### Selection of a crystal by minimum direct gap from crystals of three elements

The aim is to find which of 14 crystals of three elements has a minimum direct gap of 0.690 eV, within 0.100 eV. The minimum direct gap is calculated with HSE06 in VASP 6.6.1, one candidate at a time. The calculations use structures relaxed with rev-vdW-DF2.

The mean atomic mass of each candidate is already known:

| candidate | structure | mean atomic mass (u) |
|---|---|---|
| Zn3In2S6 | P3m1 | 56 |
| HgZnTe2 | C2/m | 130 |
| WMo3Te8 | Pmm2 | 124 |
| GeSiO3 | R-3 | 30 |
| Sc2Pb2Se5 | P-3m1 | 100 |
| Lu2Ge2O5 | P-3m1 | 64 |
| HfPtSe4 | P2_1/m | 115 |
| GeSnCl4 | C2/m | 56 |
| Y2Ge2O5 | P-3m1 | 45 |
| SnPbBr4 | R-3m | 108 |
| AlSiTe | R-3m | 61 |
| Sn5Se7S3 | P3m1 | 83 |
| Hf5Se7S3 | P3m1 | 103 |
| CaSnCl4 | P4/nmm | 50 |

Among crystals of three elements, a higher mean atomic mass has mostly gone with a smaller minimum direct gap in earlier results. The search uses this as a guide. We start with GeSiO3, which gives 4.872 eV. Since the value exceeds the target, HgZnTe2 follows, with a higher mean atomic mass (130 u) and a result of 0.669 eV. The result is within tolerance, and the search ends with this crystal after two runs.